In this exercise, the pressure is varied until the isotopically pure lattice thermal conductivity at 300 K of SrS (rock salt) equals 15.6 W/(m K) within 0.9 W/(m K). The values are calculated with PBEsol using VASP 6.6.1. Calculations are available only at the following settings: 0, 2, 4, 6 and 8 GPa.

At 0 GPa, the initial run gives 12.8 W/(m K). The first run was placed at one end of the range of settings, and its result came out too low. Only settings on one side are left to try, so the search moves to 4 GPa, which gives 20.6 W/(m K). Drawing a straight line through the two most recent points, we expect the target at roughly 1.4 GPa. The closest setting we can use is 2 GPa. It gives 16.1 W/(m K). This lies within the tolerance of the target, and the search ends here after three runs.